Goal: a volume per atom of 10.866 Å³ (tolerance 0.020 Å³) for SiC (zinc blende), by adjusting the strain along [111] under uniaxial stress. Method: vdW-DF-cx in SIESTA. My runs are restricted to a fixed set of settings, namely 0, +1.5, +3 and +4.5 %.

Starting point: 0 %, result 10.587 Å³. The value so far is too low. Since stretching a crystal usually gives it more volume, I moved to +3 %, which gave 10.854 Å³. The result lies within the tolerance of the target, so no further runs are needed.